Here, PBEsol calculations in VASP 6.6.1 locate the strain along [110] under uniaxial stress that gives Sr2TiO4 (I4/mmm) a minimum direct gap of 2.06 eV to within 0.01 eV. Only the settings 0, +1.5, +3 and +4.5 % are available for this search.

The search begins at +1.5 %, which yields 2.10 eV.

Too high so far. Since one run cannot show the direction, the search tries +3 % next, which gives 2.08 eV.

The last two runs, joined by a straight line, point to about +4.5 %. The search takes +4.5 %, the nearest available, and obtains 2.03 eV.

Between the neighbouring settings +3 % and +4.5 % the result passes 2.06 eV, yet neither setting reaches the tolerance. The search reports +3 % as the closest, with 2.08 eV, and estimates from a straight line that the target lies at about +3.6 %.